# Finding the share of In replaced by Ga that gives InSbTe3 (single layer) a chosen lattice parameter a

The goal here is to find the share of In replaced by Ga at which InSbTe3 (single layer) has a lattice parameter a of 4.15 Å, within 0.01 Å. We answer this with PBEsol, using VASP 6.6.1. You may choose only among 0, 33.3, 66.7 and 100 %, since no other settings can be run.

The search begins with a run at 0 %, which gives 4.24 Å. The first run was made at an extreme setting, and the result was above the target. This leaves settings on one side only. We therefore try 33.3 % next and obtain 4.20 Å. If we draw a straight line through the last two results, it meets the target at roughly 75 %. We use the closest setting, 66.7 %, and obtain 4.15 Å. This meets the tolerance, and the search finishes.